Using VASP with r2SCAN+rVV10, we search for the pressure at which the median optical transition energy of Mg2C3 (Pnnm) equals 5.169 eV, allowing 0.007 eV. Runs can be performed at 0, 3, 6 and 12 GPa, but not at any intermediate setting.

Our first run is at 0 GPa and gives 5.110 eV. The first run used an end setting of the range and gave a value that is too low, so only settings on one side remain. We therefore continue with 3 GPa, which gives 5.151 eV. The last step went the right way but not far enough, so we go on to 6 GPa, which gives 5.184 eV. No available setting meets the tolerance. The neighbours 3 GPa and 6 GPa bracket the target of 5.169 eV, and 6 GPa comes closest at 5.184 eV. Linear interpolation puts the target near 4.6 GPa.